# Dependence of the volume per atom of Mg2Zn3O5 (Imm2) on biaxial strain in the (001) plane

Calculations with PBEsol in VASP are used to locate the biaxial strain in the (001) plane at which the volume per atom of Mg2Zn3O5 (Imm2) equals 11.842 Å³ to within 0.007 Å³. Runs are available only at -2.25, -1.5, -0.75 and 0 %.

We begin at −0.75 % and obtain 11.805 Å³. The result so far is too low. Since stretching a crystal usually gives it more volume, the next run uses 0 %, which gives 11.847 Å³. The result matches the target of 11.842 Å³ within the tolerance, so the search stops after two runs. Between the runs, the interpolated setting for exactly 11.842 Å³ is about −0.089 %.